# Which of the crystals of three elements has the required density?

Which of 8 crystals of three elements has a density of 6.768 g/cm³, to within 0.200 g/cm³? The density is calculated with PBEsol in VASP 6.6.1, one candidate at a time. We start from the following table, which gives the known mean atomic mass of each candidate.

```
candidate	mean atomic mass (u)
GaAlN2 (Pmn2_1)	31
LaGaNi4 (P-6m2)	74
Rb2MoF6 (Fm-3m)	42
CuAgS2 (P3m1)	59
CsIr2As2 (I4/mmm)	133
Sr2BiSb2 (Immm)	126
NbReSi (P-62m)	102
NaZnCl3 (cubic perovskite)	39
```

Among crystals of three elements, a higher mean atomic mass has mostly gone with a higher density in earlier results, and this guides which candidate to try. The first candidate is NaZnCl3, whose density comes out at 2.874 g/cm³. That is too low, so we turn to a crystal with a higher mean atomic mass: LaGaNi4, whose mean atomic mass is 74 u. It gives 8.510 g/cm³. A straight line through the last two results puts the target at a mean atomic mass of about 63 u. Of the candidates left, CuAgS2 (59 u) comes nearest, and it gives 5.160 g/cm³. After three runs, the position is as follows. The search rule and the values already obtained place the wanted mean atomic mass between 59 u and 74 u, yet no remaining candidate lies within those limits. The nearest we came was CuAgS2, with 5.160 g/cm³.